Candidates from a set of 14 crystals of space group Cmmm that contain tin are calculated in turn, with MACE-MPA-0 in MACE, until one has a maximum zone-centre phonon frequency without LO shift within 20 cm⁻¹ of 298 cm⁻¹.

The table lists the bulk modulus of each candidate, taken from earlier calculations.

| candidate | bulk modulus (GPa) |
|---|---|
| Ge2Sn3O10 | 186.3 |
| Hf2GeSnO8 | 188.1 |
| Fe9PtSn2 | 147.0 |
| SiGeSn2O8 | 206.2 |
| NaSrSn2O6 | 104.9 |
| HfSi2SnO8 | 232.6 |
| Ti2Sn3O10 | 178.9 |
| BaZrNi8Sn2 | 120.0 |
| ZrSnO4 | 183.3 |
| Zr2Sn3O10 | 179.8 |
| FeNi2Sn3 | 110.0 |
| CeNi4Sn | 127.5 |
| Hf2Sn3O10 | 183.1 |
| Si2GeSnO8 | 231.4 |

Among crystals of space group Cmmm that contain tin, a higher bulk modulus has mostly gone with a higher maximum zone-centre phonon frequency without LO shift in earlier results. The choice of candidates follows this.

For the first candidate, Hf2Sn3O10, the calculated maximum zone-centre phonon frequency without LO shift is 730 cm⁻¹.

To bring the value down, a candidate with a lower bulk modulus is taken: FeNi2Sn3, at 110.0 GPa. The result is 241 cm⁻¹.

Joining the last two results by a straight line gives a bulk modulus of about 118.5 GPa for the target. BaZrNi8Sn2, whose bulk modulus is 120.0 GPa, is the nearest remaining choice and gives 286 cm⁻¹.

The search is complete. This crystal is the one that was looked for.